Selection from crystals that contain magnesium by band gap

The aim is to identify, among 10 crystals that contain magnesium, one with a band gap of 1.230 eV (within 0.100 eV), calculating candidates one after another with HSE06@PBE in GPAW. All crystal structures were relaxed beforehand with PBE.

Each candidate's mean atomic mass, known before the search, is shown below.

| candidate | structure | mean atomic mass (u) |
|---|---|---|
| SrMgH4 | Cmc2_1 | 19.3 |
| CaMgPI | R3m | 55.6 |
| MgSiSb2 | Pna2_1 | 74.0 |
| MgZn4O5 | Cm | 36.6 |
| MgF2 | rutile | 20.8 |
| MgZn3O4 | I-42m | 35.6 |
| MgZnCdS2O | Cmc2_1 | 47.0 |
| Mg3Te2Se | P3m1 | 67.8 |
| Na4MgTe2BrCl | I4mm | 54.1 |
| Mg4SiSnO8 | C2/m | 26.6 |

For crystals that contain magnesium, earlier results indicate that the band gap is mostly smaller where the mean atomic mass is higher. This relation was used to choose candidates. The search opens with SrMgH4, whose band gap comes out at 3.753 eV. Too high. A crystal with a higher mean atomic mass is chosen, MgZn3O4 (35.6 u), and gives 2.992 eV. Next, MgSiSb2 is chosen, since its mean atomic mass of 74.0 u lies nearest to 73.3 u, where a straight line through the last two results meets the target. It gives 1.234 eV. Hence this crystal is the one being looked for, and no further candidates need to be examined.